Using MACE-MPA-0 in MACE 0.3.16, we calculate the elastic constant C44 of 12 crystals of space group Pm-3m one by one until a value of 49 GPa, within 3 GPa, is found. For each candidate, the mean nearest-neighbour distance from earlier calculations is given below.

| candidate | mean nearest-neighbour distance (Å) |
|---|---|
| CeB6 | 1.83 |
| Ca3SbN | 2.64 |
| Sb | 3.11 |
| TiIn3N4 | 2.32 |
| Pb4Se3S | 3.09 |
| Ge4Se3S | 2.81 |
| Sc3InO | 2.42 |
| CaNi3C | 2.14 |
| Sr3SnO | 2.79 |
| TaNb3C4 | 2.25 |
| Fe3NiN | 2.03 |
| Sn4Se3S | 3.00 |

Among crystals of space group Pm-3m, a larger mean nearest-neighbour distance mostly goes with a lower elastic constant C44, according to earlier results. The search uses this trend.

The first candidate is Sc3InO, with a calculated elastic constant C44 of 74 GPa.

Being above the target, the result calls for a larger mean nearest-neighbour distance. The next candidate, Ca3SbN at 2.64 Å, gives 48 GPa.

This matches the target of 49 GPa, so the search ends with this crystal.